The question now is which of 8 crystals that contain yttrium has a band gap of 3.6 eV, to within 0.2 eV. I calculate the band gap with HSEsol in the unnamed code, one candidate at a time. For every candidate the mean atomic mass is known in advance, as the following table shows.

```
candidate,mean atomic mass (u)
Y3InO6 (R3),48
YInO3 (R3c),50
Y3ZnN (Pm-3m),69
Y2O3 (R-3c),45
Y3MgN (Pm-3m),61
Y3CuN (Pm-3m),69
YIn3O6 (R3),53
Y3CdN (Pm-3m),79
```

Earlier results for crystals that contain yttrium show that those with a higher mean atomic mass mostly have a smaller band gap. I use this to guide my choice.

For Y3MgN, the first candidate, I find 0.0 eV.

The result is too low. The next candidate should have a lower mean atomic mass, so I take Y3InO6, with 48 u, and obtain 5.3 eV.

A linear estimate from the last two runs gives a mean atomic mass of about 52 u. The closest candidate still available is YIn3O6, at 53 u, and it comes out at 3.6 eV.

This is close enough to the target of 3.6 eV, so I stop here with this crystal after three runs.